Search for a given band gap among crystals of four elements

The search looked for a band gap of 1.720 eV, within 0.200 eV, among 10 crystals of four elements. Each candidate was calculated in turn in VASP 6.6.1 at the HSE06 level. Before these calculations, all structures had been relaxed with PBEsol. The following table gives the known mean atomic mass of each candidate.

```
candidate    structure  mean atomic mass (u)
BaHf2PbO6           Pm                 79.75
Cs2AgSbCl6      P4/mmm                 70.81
Al6SbAs3P2        P31m                 47.53
La2ScAlO6          R-3                 44.58
AlIn2Sb2P           Cm                 88.52
HfTiN2F2         P-4m2                 48.73
CaTi2PbO6       P4/mmm                 43.90
Sc5AlIn2N8          P2                 37.09
Ge2BiSb3Se8         Pm                 96.52
GaSbTe2Se           C2                105.13
```

The search was guided by a trend seen earlier for crystals of four elements: where the mean atomic mass was higher, the band gap was mostly smaller.

The search began with La2ScAlO6, which gave 6.222 eV. Too high. The search moved to a higher mean atomic mass and chose Ge2BiSb3Se8, at 96.52 u, which gave 0.000 eV. From the last two results, a straight line gave a mean atomic mass of about 82.16 u for the target. BaHf2PbO6, at 79.75 u, was the nearest remaining crystal and gave 4.946 eV. A straight line through the last two results put the target at a mean atomic mass of about 90.69 u. Of the remaining candidates, AlIn2Sb2P came nearest, at 88.52 u, and it gave 1.124 eV. The search stopped at this point. Its guiding rule, applied to the results obtained so far, pointed to a mean atomic mass between 79.75 u and 88.52 u. No untried candidate had a mean atomic mass in that interval. The nearest value found was 1.124 eV, for AlIn2Sb2P.